The question here is at which strain along [0001] under uniaxial stress the uniaxial stress of Zn2Hg2Te2SeS (P3m1) reaches -2.39 GPa, within 0.20 GPa. I answered it with PBEsol calculations in VASP. Only a fixed set of settings could be run, namely -3, -1.5, +1.5 and +3 %.

At +1.5 %, the first calculation yielded 1.19 GPa.

It is known that more stretching needs more tensile stress. Because the current value was too high, this pointed to -3 % as the next setting, and the run there gave -2.35 GPa.

The result meets the target of -2.39 GPa within the tolerance, which ended the search after two runs.